We want to find the strain along [11-20] under uniaxial stress at which BN (P6_3/mmc) has a band gap of 4.020 eV, give or take 0.004 eV. The runs use SCAN in VASP. The structures used here were relaxed beforehand with rev-vdW-DF2. The set of settings that can be run is fixed to -0.8, 0, +0.8 and +1.6 %.

We start at 0 % and get 4.000 eV. Too low so far. A second run at +0.8 % will show which direction to take, and it gives 3.970 eV.

From the last two runs, a linear estimate lands at about -0.53 %. The closest setting we have is -0.8 %. There the value is 4.019 eV. That meets the target: at -0.8 %, the value is 4.019 eV. The search took three runs.